# Tuning the density of YNbO4 (P2/c) by biaxial strain in the (010) plane

YNbO4 (P2/c): vary biaxial strain in the (010) plane until the density is 5.37 g/cm³ (tolerance 0.01 g/cm³). Calculated with PBE using Quantum ESPRESSO. Runs are available only at -1.5, -0.75, 0, +0.75 and +1.5 %.

Start at 0 %. Result: 5.45 g/cm³.
Value so far is too high. Since stretching a crystal usually lowers its density, the next setting is +0.75 %, which gives 5.41 g/cm³.
From a linear fit to the last two runs, target near +1.50 %. Closest setting +1.5 % gives 5.37 g/cm³.
That meets the tolerance. No further runs needed.